Question: at which thickness of a film with (11-20) faces does the work function of Ti2CN (R-3m) reach 3.635 eV, within 0.002 eV? Calculations with PBE in Quantum ESPRESSO are used to answer it. Runs are available only at 4.5, 6.1, 7.6 and 9.1 Å.

Run 1 was made at 7.6 Å and gave 3.639 eV. That is too high, and one run does not show which way to go. A second run at 6.1 Å gives 3.685 eV. The value moved away from the target. At 9.1 Å, on the other side, it is 3.635 eV. The result meets the target (3.635 eV) within tolerance. Search complete.

Each run discussed so far appears in the following table, listed in the order it was made.

```
thickness (Å)  work function (eV)
7.6                         3.639
6.1                         3.685
9.1                         3.635
```